**Step by step: choosing the share of Bi replaced by In for a wanted density in AuBi (NiAs type)**

For AuBi (NiAs type), we looked for the share of Bi replaced by In at which the density was 13.226 g/cm³, give or take 0.080 g/cm³. We ran PBEsol in the unnamed code at one setting after another. We could only run calculations at 0, 16.7, 50, 83.3 and 100 %, so we limited the search to these settings.

The first run, at 100 %, gave 11.831 g/cm³. We had started at one end of the range, and the result there was already too low. Because no setting lay further out on that side, the search could only continue in the other direction. The next run used 50 % and returned 12.662 g/cm³.

A linear estimate from the last two runs put the target near 16 %. We used 16.7 %, the closest setting we could take, and obtained 13.192 g/cm³. The value lay within the tolerance, and the search was complete after three runs.